Finding the strain along [110] under uniaxial stress that sets the volume per atom of NbGeSb (P4/nmm)

The target is a volume per atom of 18.877 Å³ for NbGeSb (P4/nmm), with a tolerance of 0.030 Å³. The strain along [110] under uniaxial stress is varied, and each setting is calculated with PBEsol in Quantum ESPRESSO 7.5. Only the values -1.5, 0, +1.5 and +3 % can be sampled in the calculations.

The first run, at 0 %, gives 18.676 Å³. The last value was too low. It is known that stretching a crystal usually gives it more volume. This points to +1.5 % as the next setting. The run gave 18.865 Å³. The value is within the tolerance. No further runs are needed. The search took two runs.